Among 14 crystals of three elements, the one with a density of 5.49 g/cm³ is to be found, to within 0.20 g/cm³. The candidates are calculated one at a time in MACE with MACE-MPA-0. Each candidate has a known mean atomic mass, and these values are listed in the following table.

| candidate | structure | mean atomic mass (u) |
|---|---|---|
| ZnCuO2 | Cm | 40 |
| LuGaGe | P-6m2 | 106 |
| MnFePt2 | Pmmm | 125 |
| CoNi2Ru | P3m1 | 69 |
| TiAl2Co | Heusler | 40 |
| Si5Ge5Pb2 | Pm | 76 |
| Ge2TeSe | Pm | 88 |
| MnCo2Pd5 | Pm | 88 |
| MnNi6Pd | P4/mmm | 64 |
| V2FeRu | P4/mmm | 65 |
| CaSO3 | Pnma | 24 |
| CaRu2Ge2 | I4/mmm | 77 |
| Hg2TeSe | R3m | 152 |
| CrMoC2 | P4/mmm | 43 |

Among crystals of three elements, a higher mean atomic mass has mostly been found together with a higher density in earlier results. The search is guided by this rule.

The first candidate is LuGaGe, for which a density of 8.94 g/cm³ is obtained.

This result is too high, so a crystal with a lower mean atomic mass is chosen next: MnNi6Pd, whose mean atomic mass is 64 u. It gives 9.05 g/cm³.

For MnNi6Pd, the result moved away from the target rather than towards it. It can be seen that mean atomic mass is not the only thing that matters. The search is therefore carried on. A lower mean atomic mass should bring the value down, so CaSO3 is chosen, with 24 u. Its result is 2.79 g/cm³.

The value is too low. The next candidate is therefore CrMoC2, whose mean atomic mass of 43 u is higher, and 7.57 g/cm³ is found for it.

The result lies above the target. For this reason ZnCuO2 is taken next, as its mean atomic mass is lower (40 u). A value of 5.52 g/cm³ is obtained.

The target, 5.49 g/cm³, is met within the tolerance, so the search ends with this crystal after five runs.